# Tuning the mean nearest-neighbour distance of Mo (bcc) by pressure

Task: find the pressure at which Mo (bcc) has a mean nearest-neighbour distance of 2.7290 Å ± 0.0020 Å, using spline MEAM in LAMMPS 22 Jul 2025. Only 0, 2.5, 5, 7.5 and 10 GPa are available as settings for the runs.

The run at 2.5 GPa comes first and returns 2.7337 Å.

So far the result is too high, and pressure usually brings the atoms closer together. The search therefore moves to 5 GPa and obtains 2.7250 Å. Neither 2.5 GPa nor 5 GPa, two neighbouring settings, gives a result within the tolerance, although 2.7290 Å lies between their results. 5 GPa comes closest with 2.7250 Å. The interpolated setting is about 3.9 GPa.